### Adjusting the biaxial strain in the (110) plane until V3Co (Pm-3n) has the required density

Goal: find the biaxial strain in the (110) plane at which V3Co (Pm-3n) has a density of 7.089 g/cm³ (±0.020 g/cm³). All runs used PBEsol in the unnamed code. Runs are only available at -2, -1, 0, +1 and +2 %.

The first run, at 0 %, gives 7.272 g/cm³.
Since stretching a crystal usually lowers its density and the value so far is too high, +2 % is the next setting to try. It gives 7.102 g/cm³.
That is close enough, so the search stops after two runs.